The search described below seeks the biaxial strain in the (001) plane at which Ga2SbAs (P-4m2) has a density of 5.580 g/cm³, within 0.010 g/cm³, with every run done with r2SCAN in GPAW. Runs are available at -2.4, -1.2, 0, +1.2 and +2.4 % and at no other settings, which means the setting in question can only be one of these.

The first run, at 0 %, gives 5.424 g/cm³. It is known that stretching a crystal usually lowers its density. With the current value too low, this pointed the search toward -2.4 %, and the run there gave 5.580 g/cm³. That is close enough to 5.580 g/cm³ to fall within the tolerance, and no further runs were needed.